# The pressure required for a target density in LiMgAs (half-Heusler)

At which pressure does LiMgAs (half-Heusler) attain a density of 3.284 g/cm³, to within 0.040 g/cm³? This was determined from MS2 calculations performed with GPAW. Calculations are available only at the following settings: 0, 5, 10 and 20 GPa.

The search started at 0 GPa with a result of 3.020 g/cm³. Because pressure raises the density, a value that is too low indicates on which side the target lies. The next run was therefore made at 10 GPa and yielded 3.491 g/cm³. The straight line through the last two points meets the target at roughly 5.6 GPa. We therefore ran 5 GPa, the nearest available setting, and obtained 3.278 g/cm³. The result is within the tolerance, so no further runs were required.

The following table gathers the runs described above, arranged in the order in which they were made.

\begin{tabular}{lr}
\hline
pressure (GPa) & density (g/cm³) \\
\hline
0 & 3.020 \\
10 & 3.491 \\
5 & 3.278 \\
\hline
\end{tabular}